Goal: find, among 17 copper-doped crystals, a crystal whose substitution energy is 7.25 eV within 0.10 eV. Calculations use MACE-MPA-0 in MACE, one candidate at a time.

The table below collects the distance to the site's neighbours of each candidate, known from previous calculations.

```
candidate   crystal structure                                                                defect  mean distance to neighbours (Å)
ZnAl2O4                  Cmcm                                            Cu-doped, cell of 42 atoms                            2.193
Al6NiPt3                 P3m1                                            Cu-doped, cell of 30 atoms                            2.677
Al6Co                  I4/mmm                                            Cu-doped, cell of 35 atoms                            2.518
SrIr2             cubic Laves                                            Cu-doped, cell of 24 atoms                            2.769
SrCo2As2               I4/mmm                                            Cu-doped, cell of 25 atoms                            2.424
HgTe              zinc blende                                            Cu-doped, cell of 32 atoms                            2.633
ZnS                    P6_3mc  Cu-doped, +1.6% biaxial strain in the (0001) plane, cell of 32 atoms                            2.321
MgZn5Se3S3               P3m1                                            Cu-doped, cell of 36 atoms                            2.404
MgCd3S4                   R3m                                            Cu-doped, cell of 32 atoms                            2.395
Al2Ru                  I4/mmm                                            Cu-doped, cell of 27 atoms                            2.793
MoN                    P6_3mc                                            Cu-doped, cell of 32 atoms                            2.225
AlNi                     R-3m  Cu-doped, +1.6% biaxial strain in the (0001) plane, cell of 32 atoms                            2.654
CaMgF4                 I4_1md                                            Cu-doped, cell of 24 atoms                            2.117
Mg5ZnO6                  P2/m                                            Cu-doped, cell of 48 atoms                            2.197
Al2GaCo3               P4/mmm                                            Cu-doped, cell of 24 atoms                            2.489
Ni2B                   I4/mcm                                            Cu-doped, cell of 24 atoms                            2.491
Ag3Pt              Cu3Au type                                            Cu-doped, cell of 32 atoms                            2.875
```

For copper-doped crystals, past results show a larger distance to the site's neighbours usually together with a lower substitution energy. Candidates are picked accordingly.

A first calculation on Cu-doped HgTe returns 0.12 eV. With the value too low, Cu-doped CaMgF4 comes next for its smaller distance to the site's neighbours of 2.117 Å, and it gives 7.26 eV. This is the crystal we were looking for, so the search stops here.